Locating the biaxial strain in the (001) plane at which FeSi (P2_13) attains a given minimum optical phonon frequency

The task is to find the biaxial strain in the (001) plane that brings the minimum optical phonon frequency of FeSi (P2_13) to 232.27 cm⁻¹ within 0.10 cm⁻¹. To this end, calculations were performed with r2SCAN in VASP. The available settings are limited to -0.8, 0, +0.8 and +1.6 %, and calculations at intermediate values are not possible.

The initial run was made at 0 % and produced 231.94 cm⁻¹. This value is too low, and a single run does not show in which direction to proceed. A second run was therefore made at +0.8 %, giving 226.54 cm⁻¹.

The last step went in the wrong direction, so the next run was made on the other side, at −0.8 %. It gave 232.31 cm⁻¹. This lies within the tolerance of the target, and the search is concluded after three runs. Between the runs, an interpolation places the exact value of 232.27 cm⁻¹ at about −0.714 %.

For reference, all runs reported so far are summarised in the table below, in order of execution.

| strain (%) | min. optical phonon at Γ (cm⁻¹) |
|---|---|
| 0 | 231.94 |
| 0.8 | 226.54 |
| −0.8 | 232.31 |